# Matching a target effective electron mass within a set of sheets that contain tellurium

Among 9 sheets that contain tellurium, one with an effective electron mass within 0.010 mₑ of 0.224 mₑ is sought. Calculations are performed with r2SCAN in GPAW for a single candidate at a time. The candidates and their minimum direct gap, as known from earlier calculations, are given in the table below.

| candidate | minimum direct gap (eV) |
|---|---|
| VReTe4 | 0.8 |
| ScGeBiTe4 | 1.1 |
| WMoTeSe3 | 1.4 |
| BaSb2Te4 | 1.4 |
| W2TeSe3 | 1.5 |
| ZnSnTe2 | 1.5 |
| Ga4TeSe2S | 1.9 |
| W2TeS3 | 1.7 |
| Mo2TeSe3 | 1.4 |

The choice of candidates is guided by earlier results for sheets that contain tellurium, in which a larger minimum direct gap mostly accompanies a smaller effective electron mass. For WMoTeSe3, the first candidate, the effective electron mass comes out as 0.450 mₑ. The value is above the target. A larger minimum direct gap is therefore sought, and W2TeS3 (1.7 eV) is calculated next, giving 0.394 mₑ. This is too high, so a crystal with a larger minimum direct gap is taken next. The choice is Ga4TeSe2S, with a minimum direct gap of 1.9 eV, and it gives 0.226 mₑ. Accordingly, this is the crystal sought, and the search is concluded.